The target is a uniaxial stress of 1.7 GPa for Sc2GeTe3Se (Imm2), within 0.2 GPa. We calculate with r2SCAN in VASP to locate the strain along [010] under uniaxial stress that gives it. Runs are available at -1.6, -0.8, +0.8 and +1.6 % and at no other setting.

The search begins at -0.8 %, which gives -1.0 GPa.

The value so far is too low. Since more stretching needs more tensile stress, the search moves to +1.6 %, which gives 1.7 GPa. That meets the target of 1.7 GPa within the tolerance, and the search stops after two runs.